In this exercise we ask at which pressure the band gap of K2S (antifluorite) reaches 2.71 eV, within 0.03 eV. We answer the question with WC calculations in PySCF. All calculations start from structures that were relaxed with PBEsol in a previous step. For this task, the runs have been set up at 0, 1.5, 3 and 6 GPa and at no other settings.

As a starting point we take 0 GPa, and the result is 2.52 eV. Run one took an extreme setting and fell short. Settings on one side are all that is left. Trying 3 GPa gives 2.85 eV. A straight line through the last two runs reaches the target at about 1.7 GPa. The nearest available setting is 1.5 GPa, and it gives 2.70 eV. That is close enough to the target of 2.71 eV, and the search stops after three runs.